Screening crystals that contain hafnium for a target volume per atom

PBEsol calculations in GPAW, one candidate at a time, are used to find which of 11 crystals that contain hafnium reaches a volume per atom of 10.244 Å³ within 0.700 Å³. The table gives the known mean atomic mass of every candidate.

\begin{tabular}{lr}
\hline
candidate & mean atomic mass (u) \\
\hline
ZrHfNb2W2 (Imm2) & 137.20 \\
HfTi2SiO8 (C2/m) & 35.86 \\
Hf5Nb3C8 (P4mm) & 79.20 \\
Hf2SnPbO6 (P4/mmm) & 77.89 \\
Hf4GeSn3 (P-43m) & 142.84 \\
HfSnPb2O6 (Fm-3m) & 80.76 \\
HfTe2 (CdI2 type) & 144.56 \\
Hf3Co3SiGe2 (P-6) & 98.40 \\
HfNbPb2O6 (P4/mmm) & 78.18 \\
HfSiS (P4/nmm) & 79.55 \\
ZrHfV2Si4 (Pmmm) & 60.49 \\
\hline
\end{tabular}

For crystals that contain hafnium, earlier results link a higher mean atomic mass mostly to a larger volume per atom. This guides the selection.

1. The calculation begins with HfSiS and yields 16.261 Å³.
2. Too high. A lower mean atomic mass is needed, so ZrHfV2Si4 (mean atomic mass 60.49 u) is calculated, giving 14.930 Å³.
3. The value is too high. HfTi2SiO8, with a lower mean atomic mass (35.86 u), gives 10.220 Å³.

This crystal fulfils the requirement, and the search is complete after three runs.